Among 11 crystals of three elements, which has a band gap of 5.9 eV, within 0.2 eV? We calculate the band gap for one candidate after another with HSEsol in VASP. Structural relaxation was carried out separately, with PBE, prior to these calculations.

The mean atomic mass is already known for each candidate:

| candidate | mean atomic mass (u) |
|---|---|
| Cd2SeS (P3m1) | 84.0 |
| Mg3SeO2 (P-3m1) | 30.6 |
| ZnCdO2 (P-4m2) | 52.4 |
| Ga4BAs5 (R3m) | 66.4 |
| GeC2O6 (C222) | 21.4 |
| GeSnO4 (Pmn2_1) | 42.6 |
| Cs2NiF6 (Fm-3m) | 48.7 |
| ScAlN2 (R-3m) | 25.0 |
| YPtBi (half-Heusler) | 164.3 |
| LiCuO (Cmme) | 28.8 |
| HfTi3O8 (P-4m2) | 37.5 |

In earlier results for crystals of three elements, crystals with a higher mean atomic mass mostly have a smaller band gap. This rule, which applies to crystals of three elements, directs the search.

The first run concerns Ga4BAs5 and gives 0.4 eV. The result is below target, so a lower mean atomic mass is called for. GeC2O6 has 21.4 u and comes out at 5.8 eV. The result meets the target of 5.9 eV, so this is the crystal that was looked for.